### Finding the right pressure for the lattice parameter a of In2Ge2O7 (C2/m)

For In2Ge2O7 (C2/m), we want a lattice parameter a of 6.63 Å (within 0.01 Å) and ask which pressure gives it. Calculations with PBE in GPAW were used to find out. Our choice was restricted to the settings we could actually run, which were 0, 3, 6 and 12 GPa.

At 0 GPa, the result is 6.74 Å. So far the value is too high. We know that pressure usually shortens the lattice parameters, so the next step was 3 GPa, which gave 6.70 Å.

The linear estimate from the last two runs is about 8.3 GPa. We used 6 GPa, the nearest available setting, which gives 6.67 Å. Drawing a straight line through the last two results puts the target near 10.0 GPa, so we ran the closest available setting, 12 GPa, and got 6.63 Å. This is close enough to 6.63 Å, and we are done after four runs.